# The shear modulus of crystals that contain tungsten and the choice of a suitable crystal

From 13 crystals that contain tungsten, a crystal is to be identified whose shear modulus is 141.42 GPa, within 5.00 GPa. The shear modulus is obtained one candidate at a time from PET-OMAD-S calculations in UPET. Earlier calculations give the following values of formation energy for the candidates.

```
candidate         formation energy (eV/atom)
TaVWC2 (R3m)                           -0.44
NbW2CN2 (P3m1)                         -0.57
TaW2N3 (P-6m2)                         -0.65
TaAl6W (C2/m)                          -0.22
Al10WMo (P312)                         -0.19
TiVWSi6 (P2)                           -0.56
TiAl7Rh3W (P312)                       -0.43
Ta3W3C5 (Cm)                           -0.32
HfWN2 (Cm)                             -0.98
WPb2 (P6_222)                           1.04
RuWN (P4/nmm)                          -0.19
TaNbW2 (Pmmm)                          -0.03
TaAl7CuW2 (Cm)                         -0.16
```

The choice is guided by earlier results for crystals that contain tungsten: where the formation energy is higher, the shear modulus mostly takes a smaller value.

For TaNbW2, the first candidate, the calculation gives 66.14 GPa.

Since the value is too low, a candidate with a lower formation energy is chosen, namely TaW2N3 (-0.65 eV/atom). The calculation gives 144.39 GPa.

This crystal is therefore the one sought, and the search ends.